Finding the biaxial strain in the (0001) plane at which CdPSe3 (R-3) reaches a target band gap

To find the biaxial strain in the (0001) plane at which the band gap of CdPSe3 (R-3) is 1.54 eV, within 0.02 eV, I ran a series of calculations with r2SCAN+D4 in VASP 6.6.1. The crystal structures themselves had been relaxed beforehand with r2SCAN+D3(BJ). Bear in mind that the calculations can be set up at -2, -1, 0, +1 and +2 % and at no other settings.

The first setting was −1 %, with a result of 1.77 eV. It was too high, and without a second point I had no idea which way to go, so I ran −2 % as well, giving 1.87 eV.

Drawing a straight line through the last two results puts the target at roughly +1.3 %. The closest setting I could use was +1 %, and there the result was 1.55 eV. Since this lies within the tolerance, the search was complete after three runs.